### Candidates for a target formation energy among crystals that contain scandium

The search covers 10 crystals that contain scandium. Target: a formation energy of -0.85 eV/atom, tolerance 0.05 eV/atom. Each candidate is calculated separately with PBEsol in Quantum ESPRESSO 7.5.

Known volumes per atom of the candidates, from earlier calculations, are as follows.

```
candidate          volume per atom (Å³)
YSc4Al2N7 (Cm)                    10.90
YSc2GaN4 (I-4m2)                  11.72
La3ScN (Pm-3m)                    26.41
YSc2GaN4 (I4/mmm)                 11.67
ScGaCu2O4 (P-31m)                 11.72
ScAuO2 (R-3m)                     13.50
LiScI2N2 (P2_1/c)                 27.04
Sc2GaP3 (P-6m2)                   17.94
ScTlSeS (P2_1/m)                  23.57
ScIn3B3 (R3m)                     20.30
```

Among crystals that contain scandium, volume per atom and formation energy mostly rise together in earlier results: a larger volume per atom goes with a higher formation energy. The search uses this.

Candidate 1: ScGaCu2O4. Result: -1.88 eV/atom. To raise the value, a crystal with a larger volume per atom is taken: ScIn3B3, at 20.30 Å³. Its result is 0.48 eV/atom. To bring the value down, a crystal with a smaller volume per atom is taken: ScAuO2, at 13.50 Å³. Its result is -2.27 eV/atom. By a linear estimate from the last two results, the target lies at a volume per atom near 17.01 Å³. Sc2GaP3, at 17.94 Å³, is the closest remaining candidate and gives -0.88 eV/atom. This crystal meets the target of -0.85 eV/atom within tolerance. The search ends after four runs.